### Search over share of In replaced by Al for a prescribed density of Y2Sc3In3N8 (Pmm2)

The aim is to find the share of In replaced by Al at which the density of Y2Sc3In3N8 (Pmm2) reaches 5.209 g/cm³, within 0.080 g/cm³. This is determined by calculations with PBE in VASP. Calculations are available only at the following settings: 0, 33.3, 66.7 and 100 %.

Starting at 0 %, the value obtained is 6.172 g/cm³. At the extreme setting used first, the computed value is too high. The remaining settings lie on a single side, and 66.7 % is taken next. It gives 5.178 g/cm³.

The target is met at 66.7 %, where the value is 5.178 g/cm³. This concludes the search after two runs. From the runs on either side, the setting that gives exactly 5.209 g/cm³ is estimated by interpolation to be about 64.6 %.